I tried to determine the share of O replaced by S at which SrO (rock salt) reaches a lattice parameter a of 5.977 Å, allowing a deviation of 0.040 Å. All runs were done with PBEsol in Quantum ESPRESSO. The settings available to me were 0, 25, 50, 75 and 100 %, and no others.

For a starting point I chose 25 %. This gave 5.403 Å. Since the result was too low and a single run did not show the direction, I ran a second calculation at 50 %, which gave 5.629 Å. A straight line through the last two runs reaches the target at about 88 %. The nearest setting I could use was 100 %, and it gave 5.968 Å. Since this lies within the tolerance, I took it as the final result and stopped.